Picking a crystal by its effective electron mass from among crystals that contain hafnium

Among 9 crystals that contain hafnium, I looked for an effective electron mass of 1.422 mₑ to within 0.040 mₑ, calculating one candidate at a time with mBJ in VASP 6.6.1. I used crystal structures that had already been relaxed with PBE. Here is the minimum direct gap of each candidate, as found in earlier calculations.

```
candidate          minimum direct gap (eV)
HfGeO4 (P-4m2)                         2.5
Zr3Hf2O10 (R-3m)                       5.0
HfSi2O6 (C222)                         7.8
HfSnO4 (Cmmm)                          3.9
Hf2SiPbO8 (I-4m2)                      3.2
Mg4Hf2SiSnN8 (P1)                      3.8
HfSiC2 (R3m)                           2.0
HfCd2PbO6 (I4/m)                       2.5
Zr3HfO8 (Amm2)                         5.2
```

Among crystals that contain hafnium, earlier results suggest that a larger minimum direct gap mostly goes with a larger effective electron mass. That gave me a way to choose.

I started with HfSi2O6, which gives 5.334 mₑ. The result is above the target, so I picked Hf2SiPbO8, whose minimum direct gap is smaller at 3.2 eV. It gives 0.866 mₑ. Drawing a straight line through the last two results, I expect the target near a minimum direct gap of 3.8 eV. The closest candidate left is Mg4Hf2SiSnN8, at 3.8 eV, which gives 0.459 mₑ. The result for Mg4Hf2SiSnN8 moved away from the target, against the rule of thumb, so the minimum direct gap is not all that counts. I carried on with the search. Falling short of the target, I turned to a crystal with a larger minimum direct gap, Zr3Hf2O10 at 5.0 eV. It gives 1.402 mₑ. So this is the crystal the search was meant to find.